Which of these 8 crystals of space group P31m that contain sulfur reaches a lattice parameter a of 7.2210 Å, to within 0.0200 Å? To find out, we run Stillinger-Weber calculations in LAMMPS 22 Jul 2025, one crystal after another. For every candidate the mean atomic mass is known in advance, as shown here.

| candidate | mean atomic mass (u) |
|---|---|
| Hg6TeS5 | 124.29 |
| Zn2Cd2TeSe2S | 84.15 |
| Hg6Te3SeS2 | 144.12 |
| ZnCd5SeS5 | 72.23 |
| Zn3Hg3Te2Se3S | 110.17 |
| Cd6Te3SeS2 | 100.03 |
| Cd12Te2SeS9 | 82.15 |
| Zn6Te3SeS2 | 76.51 |

Earlier results for crystals of space group P31m that contain sulfur show that those with a higher mean atomic mass mostly have a larger lattice parameter a. This guides which candidate to try next. We start with ZnCd5SeS5, which gives 7.1057 Å. Since we fell short, the next choice is Zn2Cd2TeSe2S, with a higher mean atomic mass of 84.15 u. Its result is 7.2339 Å. This is the crystal we were looking for, and the search ends here.